### A search over the pressure for a target volume per atom in HfTiN2 (P4/mmm)

The aim is a volume per atom of 10.79 Å³ for HfTiN2 (P4/mmm), within 0.01 Å³, by changing the pressure. Each setting was calculated with PBE, using Quantum ESPRESSO 7.5. Since the calculations can only be done at 0, 2, 4 and 6 GPa, the question really comes down to which of these settings gets closest.

The first run, at 6 GPa, gives 10.56 Å³. The current result is too low, and pressure lowers the volume per atom. Putting those two together, the next setting to try was 2 GPa. It gave 10.71 Å³. The last two points, joined by a straight line, hit the target at about -0.1 GPa. The nearest setting to that is 0 GPa, which comes out at 10.79 Å³. That is within the tolerance, so the search stops here.